**Search among films with (001) faces that contain carbon by surface energy**

Among 10 films with (001) faces that contain carbon, a crystal with a surface energy of 3.69 J/m² within 0.10 J/m² is sought. The surface energy is calculated for one candidate at a time, with PBEsol in the unnamed plane-wave code.

The table below lists the mean nearest-neighbour distance of each candidate, taken from earlier calculations.

| candidate | crystal structure | film | mean nearest-neighbour distance (Å) |
|---|---|---|---|
| PaC2(001) | I4/mmm | 12.2 Å | 1.6781 |
| LaC2(001) | I4/mmm | 13.1 Å | 1.7095 |
| Hf2TiC3(001) | I4/mmm | 13.5 Å | 2.1788 |
| Hf3CN2(001) | Immm | 19.3 Å | 2.2271 |
| Si2C(001) | Fd-3m | 4.0 Å | 1.9761 |
| Ta2VC3(001) | Immm | 9.2 Å | 2.1077 |
| WMoC(001) | P2_12_12 | 6.0 Å | 2.0650 |
| Ti2CN(001) | Pmmn | 12.0 Å | 2.0750 |
| Ag2CO3(001) | P2_1/m | 14.8 Å | 1.5681 |
| Ta4NbC4(001) | I4/m | 4.4 Å | 2.1410 |

Among films with (001) faces that contain carbon, a larger mean nearest-neighbour distance has mostly gone with a higher surface energy in earlier results. The choice of candidate is guided by this. A value of 3.81 J/m² is calculated for the first candidate, Ta2VC3(001). With the result too high, Ti2CN(001) is calculated next, as its mean nearest-neighbour distance of 2.0750 Å is smaller. The value obtained is 4.00 J/m². The result for Ti2CN(001) moved away from the target, against the rule of thumb, so the mean nearest-neighbour distance is not all that counts. The search is continued. As the last value lies above the target, WMoC(001), with a smaller mean nearest-neighbour distance of 2.0650 Å, follows. It yields 3.65 J/m². This is the crystal that was looked for. The search is concluded after three runs.